This section seeks the strain along [100] under uniaxial stress for which Ga2In6Te7S (Amm2) attains a transverse strain of 0.49 %, allowing a deviation of 0.05 %. The transverse strain is calculated with PBE using VASP. Runs were possible at -2, -1, +1 and +2 % only, and the discussion below is confined to these settings.

A first run is made at +2 %, yielding -0.49 %.
At -1 %, the calculation gives 0.24 %. This setting was selected because the preceding value was too low and because a crystal that is stretched in one direction usually shrinks across it.
Drawing a straight line through the two most recent results, the target would be met at approximately -2.0 %. The calculation is therefore made at -2 %, the nearest available setting, and gives 0.49 %.
This is sufficiently close to the target value of 0.49 %, and the search ends here.